## Sn (diamond) with the biaxial strain in the (111) plane varied to match a required in-plane stress

The exercise asked at which biaxial strain in the (111) plane the in-plane stress of Sn (diamond) reached -0.563 GPa, within 0.050 GPa. Calculations with MACE-MPA-0 in MACE were used to answer it. Only -1, -0.5, +0.5 and +1 % were open to calculation, so the answer had to be chosen from among these values.

Starting at -0.5 %, we found -0.259 GPa. Given a value that was too high, and given that more stretching needs more tensile stress, the search moved to -1 %. The calculation returned -0.533 GPa. The value was within the tolerance of the target, which ended the search.